Finding a crystal with a target effective hole mass among crystals of four elements

We search 9 crystals of four elements for an effective hole mass of 0.12 mₑ, allowing 0.02 mₑ. The effective hole mass of each candidate is computed separately with r2SCAN+rVV10 in VASP. Structures used here come from earlier relaxations with rVV10. Earlier calculations already provide the band gap for every candidate, listed here.

| candidate | band gap (eV) |
|---|---|
| GeBiSbTe4 (R-3m) | 0.5 |
| ScGe2SbTe5 (P3m1) | 0.4 |
| GeBiSb3Te7 (P3m1) | 0.4 |
| GeSb2Te2Se2 (R3m) | 0.4 |
| GeBiSb3S7 (P3m1) | 0.6 |
| InGeSb3S7 (P3m1) | 0.7 |
| Ge4TeSe2S (Pm) | 0.8 |
| ScBiSb2Te6 (Cm) | 0.7 |
| GeBi3SbSe7 (P3m1) | 0.4 |

Earlier results for crystals of four elements show that those with a larger band gap mostly have a larger effective hole mass. This guides the choice of candidates.

The calculation for GeBiSb3S7, the first candidate, yields an effective hole mass of 0.38 mₑ.

To bring the value down, the next candidate has a smaller band gap. This is ScGe2SbTe5 at 0.4 eV, giving 0.12 mₑ.

The result is close enough to 0.12 mₑ, and this crystal completes the search.